The aim of this series of runs is to find the biaxial strain in the (0001) plane at which the volume per atom of ZrHfS4 (P-3m1) reaches 21.5 Å³, within 0.1 Å³. Each run is an LDA calculation in VASP 6.6.1. The settings available for runs are -1.6, -0.8, 0, +0.8 and +1.6 %, and each run uses exactly one of them.

The search begins at 0 %, where the result is 20.9 Å³. The result up to here was too low. Given that stretching a crystal usually gives it more volume, the appropriate next setting was +0.8 %, and it gave 21.2 Å³. From a straight line through the previous two points, the target should lie at about +1.60 %. The run at +1.6 %, the closest setting available, returns 21.5 Å³. As this lies within the tolerance of the target, the search ended at this point.